### Target mean nearest-neighbour distance for HfTiCN (R3m) and the shear strain between [1-100] and [0001] that gets there

Runs with WC in SIESTA are used to pin down the shear strain between [1-100] and [0001] at which the mean nearest-neighbour distance of HfTiCN (R3m) equals 2.1705 Å, to within 0.0010 Å. Worth bearing in mind that runs are limited to 0, +0.75, +1.5 and +2.25 %.

The first run, at 0 %, gives 2.1941 Å. As the opening run used the end-most setting and the result was too high, the search can only go one way from here. +0.75 % gave 2.1860 Å. The last two runs, joined by a straight line, point to roughly +2.19 %. Running at +2.25 %, the nearest available, gives 2.1699 Å. That is within the tolerance of the target, so the search stops here after three runs.